For AlNi2W (Heusler), the maximum zone-centre phonon frequency without LO shift should come to 333.3 cm⁻¹, within 2.0 cm⁻¹, and the task is to find the pressure that does this. Calculations are made with PBEsol in VASP 6.6.1. Runs are possible only at the following settings: 0, 4, 8, 12 and 16 GPa.

The run at 0 GPa comes out at 310.4 cm⁻¹. The value from the first run, taken at an end of the range, was too low. The settings left to try all lie on the same side of it. Of these, 8 GPa is next, with a result of 329.9 cm⁻¹. Still short of the target in the same direction. The run at 12 GPa gives 338.9 cm⁻¹. No setting reaches the target of 333.3 cm⁻¹ within the tolerance. The neighbouring settings 8 GPa and 12 GPa give results on either side of it, but neither is close enough. The closest is 8 GPa, with 329.9 cm⁻¹. A straight line between the two results reaches the target at about 9.5 GPa.